The aim is to find, among 12 crystals of four elements, a crystal whose formation energy is within 0.10 eV/atom of -0.43 eV/atom. Each candidate is calculated in turn with PBEsol in VASP.

From earlier calculations, the candidates have the following mean nearest-neighbour distances.

```
candidate,structure,mean nearest-neighbour distance (Å)
Be2SeSO2,R3m,1.88
Si6GeSn4C,P-4m2,2.41
HfTiSn2O6,Fm-3m,2.13
CaSn2PbO6,Fm-3m,2.19
HfTiSi2O8,I-4m2,1.70
Na2TlAgO2,I4mm,2.15
GaAgSeS,Cc,2.37
Zn5Hg2TeS6,R3m,2.38
Li2PbSbP,P4mm,2.66
MgSnSeC,Aem2,2.25
KCrP2O7,C2,1.68
Sr2ZrSnO6,P4/m,2.17
```

For crystals of four elements, earlier results indicate that the formation energy is mostly higher where the mean nearest-neighbour distance is larger. This guides the choice. The search begins with KCrP2O7, with a formation energy of -2.26 eV/atom. This is too low, so a crystal with a larger mean nearest-neighbour distance follows: HfTiSn2O6 (2.13 Å), which gives -2.42 eV/atom. Against the rule of thumb, HfTiSn2O6 moved the result away from the target. The mean nearest-neighbour distance is evidently not the only factor, and the search goes on. Being too low, the result calls for a larger mean nearest-neighbour distance. Li2PbSbP, with 2.66 Å, gives -0.14 eV/atom. The value exceeds the target, so Si6GeSn4C, with a smaller mean nearest-neighbour distance of 2.41 Å, comes next and gives 0.37 eV/atom. The result for Si6GeSn4C moved away from the target, against the rule of thumb, so the mean nearest-neighbour distance is not all that counts. The search continues. Being too high, the result calls for a smaller mean nearest-neighbour distance. CaSn2PbO6, with 2.19 Å, gives -1.82 eV/atom. A straight line through the last two points gives a mean nearest-neighbour distance of about 2.33 Å. We take GaAgSeS, whose mean nearest-neighbour distance of 2.37 Å is nearest among those left, and obtain -0.46 eV/atom. This is the crystal sought, and the search ends.